The task is to determine the pressure that brings the Young's modulus of MgGeO3 (R-3) to 251.58 GPa within 2.00 GPa. All runs use PBEsol in VASP 6.6.1. The accessible settings are limited to 0, 4, 8 and 12 GPa.

A first calculation at 8 GPa returns 282.56 GPa.

The result is above the target. A second run at 0 GPa is needed to see which way to go, and it gives 252.15 GPa. This is within tolerance of the target, and the search ends.